At which strain along [001] under uniaxial stress does the density of ZrO2 (P2_1/c) come to 5.91 g/cm³, within 0.01 g/cm³? I answered this with calculations using PBEsol in VASP 6.6.1. Only -4.5, -3, -1.5 and 0 % can be used as settings.

I started at 0 %, which gives 5.86 g/cm³. At this point the result was too low. It is known that stretching a crystal usually lowers its density, so the next run used -1.5 % and gave 5.91 g/cm³. The value is within the tolerance, so the search was complete after two runs.